Here we search 9 crystals that contain nitrogen for one whose mean nearest-neighbour distance comes to 2.1608 Å within 0.0200 Å. Calculations with PBE in Quantum ESPRESSO are run for one candidate at a time. We do not need to calculate the mean atomic mass, because it is already known for all candidates, and the table lists it.

```
candidate   structure  mean atomic mass (u)
InAlN2         Pmn2_1                 42.45
ZnSiN2         Pna2_1                 30.37
Al2InN3         P-3m1                 35.13
Y3Sc4InN8          Pm                 42.09
Ti4Mo2CN        P-3m1                 51.17
Ti7CN6           R-3m                 30.79
LiMoN2            R3m                 32.73
ZrTi2Mo2N5       C2/m                 44.89
CsKBrNO8        I-4m2                 32.83
```

Among crystals that contain nitrogen, earlier results show that the mean nearest-neighbour distance is mostly larger when the mean atomic mass is higher. This guided which candidate we tried. We begin the search with InAlN2 and obtain a mean nearest-neighbour distance of 1.9622 Å. We need to bring the value up, so the next crystal should have a higher mean atomic mass. We pick Ti4Mo2CN (51.17 u) and get 2.2893 Å. A straight line through the last two results puts the target at a mean atomic mass of about 47.74 u. Of the candidates left, ZrTi2Mo2N5 comes nearest, with 44.89 u, and it gives 2.0838 Å. In all, three runs were made. Read together with the rule behind the search, their results put the mean atomic mass of the wanted crystal between 44.89 u and 51.17 u. No remaining candidate has a mean atomic mass in that range, so the search ends without a result. The closest was ZrTi2Mo2N5, at 2.0838 Å.